For BeS (zinc blende), I searched for the strain along [110] under uniaxial stress that gives a phonon-limited hole mobility at 300 K across the stress of 129.5 cm²/(V s) within 3.0 cm²/(V s), using calculations with PBEsol in Quantum ESPRESSO. Mobilities combine HSE06 bands (VASP) with GGA electron–phonon couplings (Quantum ESPRESSO). The settings available to me were -0.5, 0, +0.5 and +1 %, and no others.

The first calculation was at 0 %, and the result was 155.1 cm²/(V s). With the value too high and only one point so far, I needed a second run to see the trend. At −0.5 % I got 130.7 cm²/(V s). Since this lies within the tolerance, I took it as the final result and stopped.